### Screening crystals that contain indium for a chosen volume per atom

Which of these 11 crystals that contain indium has a volume per atom of 27.086 Å³? We accept anything within 0.700 Å³ and check candidates one by one with PBEsol calculations in GPAW 26.7.0. Here is the mean atomic mass of each candidate, known before the search starts.

```
candidate           mean atomic mass (u)
NaInO (P4/mmm)                     51.27
AlIn3N4 (Cm)                       53.43
In2SbAs (Ima2)                    106.58
InCu (Imma)                        89.18
InCdTeSe (P4/mmm)                 108.45
InP (NiAs type)                    72.90
InSbTe3 (Cm)                      123.88
InCuF4 (C2/m)                      42.39
Ga2In2SbAs3 (Pmm2)                 89.45
InHg (R-3m)                       157.70
VInSi2O8 (I-4m2)                   29.16
```

For crystals that contain indium, earlier results suggest that a higher mean atomic mass mostly goes with a larger volume per atom. That tells us which candidate to try.

The first candidate is In2SbAs, which gives 31.101 Å³.

The result exceeds the target, so a lower mean atomic mass is needed. InCu has 89.18 u and gives 17.099 Å³.

With the value below the target, Ga2In2SbAs3 is tried next for its higher mean atomic mass of 89.45 u. The result is 26.874 Å³.

This result is close enough to 27.086 Å³, which makes it the crystal we were after.